### A target degree of spin polarisation near the Fermi level among crystals of space group R3m

Calculations with PBE in the unnamed code are used to find which of 11 crystals of space group R3m has a degree of spin polarisation near the Fermi level of 12.47 %. Candidates are taken one by one, and a deviation of up to 3.00 % is accepted. The table below gives the volume per atom of every candidate, taken from earlier calculations.

```
candidate	volume per atom (Å³)
RuBiO3	13.47
GaInCuO4	12.03
VCrCd2Pt2	20.20
CrCd2NiPt2	19.61
Ni2Pd2Pt3	14.41
Co4Ni2Rh	11.55
Co3Cu2Pt3	13.32
VBiO3	12.96
AlInCuO4	11.51
MnGaInO4	12.51
CrCd2FePt2	20.01
```

For crystals of space group R3m, earlier results show that the degree of spin polarisation near the Fermi level is mostly lower where the volume per atom is larger. This helps in choosing which candidate to try. First comes RuBiO3, with a degree of spin polarisation near the Fermi level of 48.10 %. The result is above the target. A crystal with a larger volume per atom is next, CrCd2NiPt2 at 19.61 Å³, and it gives 14.56 %. That matches the target of 12.47 %, so this is the crystal sought. The search stops here.